For Zr2HfTiO8 (P-4m2), the pressure is varied until the volume per atom comes to 10.36 Å³, within 0.07 Å³. The calculations use PET-MAD-S 1.6 in UPET. Runs are possible at 0, 4, 8 and 16 GPa only.

Run 1, at 0 GPa: 10.92 Å³. The result so far is too high, and pressure lowers the volume per atom. This points to 4 GPa. Result: 10.69 Å³. From the last two runs, a linear estimate gives roughly 9.7 GPa. The closest setting that can be used is 8 GPa. It yields 10.49 Å³. Not yet far enough. The search continues to 16 GPa, where the result is 10.14 Å³. The target, 10.36 Å³, lies between the results for 8 GPa and 16 GPa, which are adjacent settings. Both miss the tolerance. Closest: 8 GPa (10.49 Å³). A straight line between the two points gives about 11.0 GPa.

The table lists every run above in the order of execution.

```
pressure (GPa)  volume per atom (Å³)
0                              10.92
4                              10.69
8                              10.49
16                             10.14
```